At which biaxial strain in its plane does the minimum direct gap of NbReWS6 (single layer) come to 1.70 eV, within a tolerance of 0.01 eV? Calculations with HSE06@PBE, carried out in GPAW 26.7.0, are used to answer this. Structural relaxation had been carried out beforehand with r2SCAN, and the resulting structures were used without further change. Runs were possible at 0, +1.2, +2.4 and +3.6 % only, and the discussion below is confined to these settings.

A first run is made at 0 %, yielding 1.88 eV. With the initial run placed at the end of the range and its result lying above the target, every remaining candidate setting lies on a single side. Of these, +2.4 % is taken next, and it gives 1.70 eV. With this result, the target of 1.70 eV is met within the tolerance, and the search concludes after two runs.